## Finding a crystal with a given Fermi velocity among crystals of space group Cmmm

The question is which of 10 crystals of space group Cmmm has a Fermi velocity of 12.7 ×10⁵ m/s, within 0.4 ×10⁵ m/s. The Fermi velocity is calculated for one candidate at a time, with PBEsol in GPAW 26.7.0. The table below gives the volume per atom for each candidate. These values come from earlier calculations.

```
candidate  volume per atom (Å³)
TiTaGe2                   16.04
AlAu                      16.57
Fe2PdPt                   13.38
Te                        31.08
RuW                       14.58
AgW                       16.07
TiNbGe2                   16.02
Cu3Ir                     12.24
AgW3                      15.90
TiVGe2                    14.80
```

We use a rule from earlier results for crystals of space group Cmmm. In these crystals, the Fermi velocity mostly rises with the volume per atom. So a larger volume per atom points to a higher Fermi velocity. We start with TiNbGe2. The calculation gives 4.1 ×10⁵ m/s. The result is too low. The search moves to a larger volume per atom. The next candidate is Te, at 31.08 Å³. It yields 16.1 ×10⁵ m/s. Since the result is too high, the next candidate has a smaller volume per atom. It is AgW, whose volume per atom is 16.07 Å³. The calculation gives 5.8 ×10⁵ m/s. This is below the target. A larger volume per atom should help. AlAu has a volume per atom of 16.57 Å³, and its result is 13.0 ×10⁵ m/s. This is within the tolerance of the target. This crystal is the one we were looking for.